Among 13 crystals of three elements, which one has a band gap of 4.16 eV, within 0.20 eV? Calculations with r2SCAN in GPAW check one candidate at a time. The crystal structures were relaxed beforehand with a different method, PBEsol.

Known values of the mean atomic mass for all candidates:

| candidate | mean atomic mass (u) |
|---|---|
| Cu3AgI4 (P-43m) | 100.76 |
| TiSi2O6 (C2) | 22.23 |
| MnCoNi2 (P3m1) | 57.81 |
| MnCdTe2 (P3m1) | 105.64 |
| BaTiO3 (P4mm) | 46.64 |
| NiMoSi (half-Heusler) | 60.91 |
| FeOs2Sn (Heusler) | 138.75 |
| La2CdRh2 (P4/mbm) | 119.21 |
| SrAs2O6 (P-31m) | 37.05 |
| Pb4SeS3 (Pm-3m) | 125.49 |
| KTlBr2 (P-3m1) | 100.82 |
| CrAgO2 (C2/m) | 47.97 |
| Cu4BrCl3 (P-43m) | 55.05 |

We choose by mean atomic mass. For crystals of three elements, a higher mean atomic mass has mostly gone with a smaller band gap.

1. The first candidate is MnCdTe2. Its band gap comes out as 0.97 eV.
2. This is too low, so we need a lower mean atomic mass. SrAs2O6 has 37.05 u. Its result is 4.16 eV.

So this is the crystal we wanted. It meets 4.16 eV.